At what strain along [111] under uniaxial stress does the uniaxial stress of ScAl2 (cubic Laves) reach −1.21 GPa, to within 0.20 GPa? We answer this with PBEsol calculations in CP2K. Calculations are available only at -1.5, -0.75, +0.75 and +1.5 %, so the answer has to be one of these settings.

The first run, at −1.5 %, gives −2.58 GPa.
The value so far is too low. Since more stretching needs more tensile stress, the next setting to try is −0.75 %, which gives −1.25 GPa.
That is close enough to −1.21 GPa, and the search stops after two runs.